This search uses PET-OMat-S in UPET to find out at which strain along [111] under uniaxial stress the uniaxial stress of EuS (rock salt) comes to -0.6 GPa, within 0.1 GPa. Runs can be done only at -1.6, -0.8, +0.8 and +1.6 %, and at no other settings.

The search opens with a run at +0.8 %. The result is 0.5 GPa. The value so far is too high. Since more stretching needs more tensile stress, the next run uses -0.8 %, which gives -0.6 GPa. That falls within tolerance, which finishes the search in two runs.